Which of 14 crystals that contain indium had a bulk modulus of 171.02 GPa, within 6.00 GPa? To find out, we calculated the bulk modulus of one candidate at a time, using PBEsol in the unnamed code.

The formation energy of each candidate was already known from earlier calculations. We listed these values in the table below.

```json
[
  {"candidate": "Al3GaIn2N6 (P3m1)", "formation energy (eV/atom)": -0.74},
  {"candidate": "Sc2AlInO6 (R3)", "formation energy (eV/atom)": -2.93},
  {"candidate": "GaIn3Sb2As2 (P-4m2)", "formation energy (eV/atom)": -0.12},
  {"candidate": "In2Ag2SnSb (P-4m2)", "formation energy (eV/atom)": 0.00},
  {"candidate": "Al3In3SbAs3P2 (P31m)", "formation energy (eV/atom)": -0.27},
  {"candidate": "AlGa4InAs3P3 (P1)", "formation energy (eV/atom)": -0.34},
  {"candidate": "Al2GaInSbAs3 (Cm)", "formation energy (eV/atom)": -0.24},
  {"candidate": "Sc3AlInN5 (Cm)", "formation energy (eV/atom)": -1.39},
  {"candidate": "Sc3InN4 (Pmmm)", "formation energy (eV/atom)": -1.47},
  {"candidate": "AlGa4InP6 (R3)", "formation energy (eV/atom)": -0.39},
  {"candidate": "Ti4InSnC2 (P-6m2)", "formation energy (eV/atom)": -0.80},
  {"candidate": "Al3GaIn2N6 (P1)", "formation energy (eV/atom)": -0.82},
  {"candidate": "In3Ir2 (P-3m1)", "formation energy (eV/atom)": -0.11},
  {"candidate": "YGa2InN4 (P3m1)", "formation energy (eV/atom)": -0.55}
]
```

We used a trend seen in earlier results for crystals that contain indium: those with a higher formation energy mostly had a lower bulk modulus. This guided which candidate we picked.

The first candidate was Sc3InN4, and its bulk modulus came out as 204.02 GPa.

The last value was too high, so we looked for a higher formation energy. With −0.82 eV/atom, Al3GaIn2N6 (P1) fit, and it gave 176.25 GPa.

This was the crystal we had been looking for, so the search stopped here.